**Selecting among crystals that contain iodine by their Young's moduli**

I ask which of 13 crystals that contain iodine has a Young's modulus of 18.72 GPa, within 1.00 GPa, and calculate the Young's modulus one candidate at a time with PET-MAD-S 1.6 in UPET. From earlier calculations, I have the following values of mean nearest-neighbour distance for the candidates.

```
candidate           mean nearest-neighbour distance (Å)
CsCdIF2 (Pmmm)                                    2.624
Cs4Sn3PbI12 (I4/m)                                3.306
Au4IN (I-4m2)                                     2.241
Cd2PI (R3m)                                       2.606
Pb4CI4 (I4/mmm)                                   2.989
Bi2SeSI2 (Pmc2_1)                                 2.844
LiCuIBr (R3m)                                     2.536
InPbI3 (Cmcm)                                     3.264
MgScS2I (I-4m2)                                   2.565
Na3LiI4 (R-3m)                                    3.139
Cs4Au4I7Br5 (Cmm2)                                2.877
CsRb3Ba4I12 (Pm)                                  3.513
NaSr2AsI2 (P-6m2)                                 3.186
```

Among crystals that contain iodine, a larger mean nearest-neighbour distance has mostly gone with a lower Young's modulus in earlier results, and I rely on this to choose among the candidates. I begin with CsRb3Ba4I12 and find a Young's modulus of 15.44 GPa. The result falls short of the target. I therefore choose Cs4Sn3PbI12, whose mean nearest-neighbour distance is smaller at 3.306 Å, and obtain 19.26 GPa. This crystal matches the target of 18.72 GPa within the tolerance, so it is the one I was looking for. The search took two runs.